I searched 12 films that contain indium for an electron affinity of 3.5 eV within 0.1 eV. The electron affinity of each candidate was computed individually with WC in SIESTA 5.4.2. I list below the band gap of the candidates, as known from earlier calculations.

```
candidate       crystal structure                     film  band gap (eV)
AlInAs2(11-20)                R3m                    4.2 Å          1.740
ScAlInN3(100)                   –  10 Å, Sc at the surface          1.637
GaIn2P3(100)                I-4m2                    4.0 Å          1.531
AlInSbN3(100)                   –  10 Å, Sb at the surface          1.920
GaInAsP(11-20)                R3m                    8.1 Å          1.213
AgInTe2(11-20)                R3m                    9.3 Å          0.698
InBi(110)             zinc blende                    9.7 Å          0.252
AlIn2N3(100)                    –  10 Å, In at the surface          0.902
In2PN(11-20)                 P3m1                    3.9 Å          1.725
In2O3(0001)                  R-3c                    4.9 Å          1.321
In2SbAs(11-20)                R3m                    4.5 Å          1.351
CuInS2(110)                 I-42d                    3.9 Å          1.342
```

In earlier results for films that contain indium, those with a larger band gap mostly had a smaller electron affinity. I relied on this when choosing the next candidate.

1. I began with GaIn2P3(100), which gave 3.7 eV.
2. This is too high, so I turned to a crystal with a larger band gap: In2PN(11-20), whose band gap is 1.725 eV. It gave 3.7 eV.
3. With the result too high, a larger band gap was called for, and AlInSbN3(100) (1.920 eV) came next, giving 3.0 eV.
4. A straight line through the last two results put the target at a band gap of about 1.781 eV. Of the remaining candidates, AlInAs2(11-20) came nearest (1.740 eV) and gave 3.6 eV.

This crystal is the one that was sought, and the search ended after four runs.